Required share of Si replaced by Ge for a given density of Si5C7 (Cm)

For Si5C7 (Cm) I looked for the share of Si replaced by Ge that gives a density of 4.7 g/cm³, accepting a deviation of up to 0.1 g/cm³. The calculations were done with PET-MAD-S 1.6 in UPET 0.3.1. Only the following settings can be run: 0, 40, 60, 80 and 100 %.

The first run, at 60 %, gives 4.2 g/cm³. The result lies below the target. To see which way the value moves, I made a second run at 80 %. It comes out at 4.6 g/cm³. This is close enough to the target of 4.7 g/cm³, and the search ends after two runs.